Target: a strain normal to the plane of -0.6 % (tolerance 0.1 %) for MoTeSe (P-3m1), to be reached by adjusting the biaxial strain in the (0001) plane. Method rev-vdW-DF2, code VASP 6.6.1. No settings other than -2.4, -1.2, +1.2 and +2.4 % can be run.

A first calculation at -1.2 % yields 0.6 %. Value too high. The correction follows from the fact that a crystal that is stretched in a plane usually gets thinner across it, so +1.2 % is run next and gives -0.6 %. That meets the target of -0.6 %. Search complete.